Matching a required band gap within crystals of space group Cm that contain sulfur

Among 8 crystals of space group Cm that contain sulfur, a band gap of 0.392 eV, within 0.030 eV, is sought. Each candidate is calculated in turn with PBE+D3 in GPAW. The structures used here were relaxed with PBE+D3(BJ) in advance. Known mean atomic mass of the candidates:

| candidate | mean atomic mass (u) |
|---|---|
| Ga6Se5S | 70 |
| SnSeS | 77 |
| Bi2Sb2TeS5 | 95 |
| In4Se3S | 91 |
| Al6Se5S | 49 |
| Sn2SeS3 | 69 |
| BeSnS2 | 48 |
| BiSbTe2S | 124 |

Within crystals of space group Cm that contain sulfur, earlier results show mean atomic mass and band gap mostly moving in opposite directions, a higher mean atomic mass with a smaller band gap. This guides the search.

1. SnSeS is calculated first and gives 0.757 eV.
2. This is too high, so the next candidate has a higher mean atomic mass: Bi2Sb2TeS5, with 95 u. It gives 0.334 eV.
3. Following a linear estimate, the target should lie at a mean atomic mass of about 93 u. No remaining crystal is closer to this than In4Se3S, at 91 u. Its result is 0.428 eV.

After three runs, no crystal was found. The results so far and the guiding rule place the mean atomic mass of the wanted crystal between 91 u and 95 u. None of the remaining candidates lies in this interval. The nearest value was that of In4Se3S, 0.428 eV.